I want to find the biaxial strain in the (100) plane at which ZnCdTeSe (Pmm2) has a volume per atom of 27.92 Å³, within 0.03 Å³. For this I use SevenNet-l3i5+D3(BJ) in SevenNet. I can only run the calculation at -2.4, -1.6, -0.8 and 0 %, so I will restrict the search to these settings.

My first calculation is at 0 %. It gives 28.33 Å³.

Since the value is too high and stretching a crystal usually gives it more volume, I shift to -1.6 %. The result there is 27.91 Å³.

This is near enough to 27.92 Å³, and the search is finished.

An interpolation between the runs puts the exact value of 27.92 Å³ at about -1.562 %.